The task is to determine the strain along [100] under uniaxial stress that brings the Fermi velocity of TiTaC2 (P4/mmm) to 6.915 ×10⁵ m/s ± 0.004 ×10⁵ m/s, by calculations with LDA in GPAW. Relaxation of the structures was done separately, with PBEsol, before the present calculations. No setting other than 0, +0.8, +1.6 and +2.4 % is available for a run.

Starting at 0 %, the calculation returns 6.928 ×10⁵ m/s. A value too high at the extreme setting leaves settings on one side only. Of these, +0.8 % comes next. Its result is 6.906 ×10⁵ m/s. The search ends without a match. Settings 0 % and +0.8 % are neighbours, and their results bracket the target of 6.915 ×10⁵ m/s. Neither is within the tolerance. The nearest result is 6.906 ×10⁵ m/s, from +0.8 %. Linear interpolation places the target at about +0.47 %.